This search uses PBE+D3(BJ) in VASP 6.6.1 to find out at which biaxial strain in the (0001) plane the strain normal to the plane of SnS2 (CdI2 type) comes to -0.97 %, within 0.20 %. The available settings are limited to -2.4, -1.2, +1.2 and +2.4 %.

First up is -1.2 %, giving 1.04 %. +1.2 % comes next, because the value is too high and a crystal that is stretched in a plane usually gets thinner across it. This run gives -1.10 %.

This result is within tolerance, and the search is done. An interpolation between the runs puts the exact value of -0.97 % at about +1.05 %.